For Na2O (antifluorite), we look for the strain along [111] under uniaxial stress that gives a volume per atom of 13.62 Å³, to within 0.02 Å³. Each run is a PET-OMat-S+D3(BJ) calculation in UPET. We can carry out runs at -2.4, -1.2, 0, +1.2 and +2.4 % and at no other settings.

The first run, at 0 %, gives 13.78 Å³. So far the value is too high. Physics gives a clear hint here: stretching a crystal usually gives it more volume. Following that hint, we move to -1.2 % and obtain 13.70 Å³.

A linear estimate from the last two runs puts the target near -2.4 %. The nearest setting we can use is -2.4 %, and it gives 13.63 Å³. That is close enough to the target of 13.62 Å³, so we stop.